## Picking, from crystals that contain lanthanum, a crystal with a chosen formation energy

Among 15 crystals that contain lanthanum, we search for one with a formation energy of -2.1612 eV/atom within 0.1000 eV/atom, calculating each candidate separately with PBE in GPAW.

From earlier calculations we already have the volume per atom for every candidate:

| candidate | structure | volume per atom (Å³) |
|---|---|---|
| LaVSO2 | P4/mmm | 14.96 |
| Sr2LaTaAs4 | C2/m | 26.70 |
| SrLaNiO4 | Cmcm | 13.16 |
| LaGa2FePt | I-4m2 | 19.37 |
| SrLaCoO4 | Cmcm | 13.08 |
| LaLuAl2O6 | I-42m | 10.73 |
| LaAgTeO | P3m1 | 26.31 |
| LaMg2TaO6 | C2/m | 13.80 |
| LaTaFe4Si4 | C2/m | 14.55 |
| La2LuAlO6 | P4/mmm | 13.32 |
| La2Ga4FeNi | Amm2 | 20.44 |
| LaYCo6Sn4 | P6/mmm | 17.88 |
| La2TiFeO6 | Fm-3m | 12.41 |
| LaIn2Sn | P4/mmm | 27.49 |
| LaCu2Si2 | I4/mmm | 17.30 |

Earlier results for crystals that contain lanthanum show that those with a larger volume per atom mostly have a higher formation energy. This guides the choice of the next candidate.

Starting with LaCu2Si2, the calculation gives a formation energy of -0.5900 eV/atom.

Too high, then. Next is La2TiFeO6, whose volume per atom of 12.41 Å³ is smaller, and it yields -2.7677 eV/atom.

By a straight line through the two latest results, the target lies near a volume per atom of 13.77 Å³. Trying LaMg2TaO6 (13.80 Å³) gives -2.8159 eV/atom.

Here the rule of thumb fails: LaMg2TaO6 lies further from the target, so more than volume per atom matters. The search proceeds. To bring the value up, the next candidate has a larger volume per atom: LaVSO2 (14.96 Å³). It returns -2.1555 eV/atom.

Here we have found the crystal in question, and no further run is needed.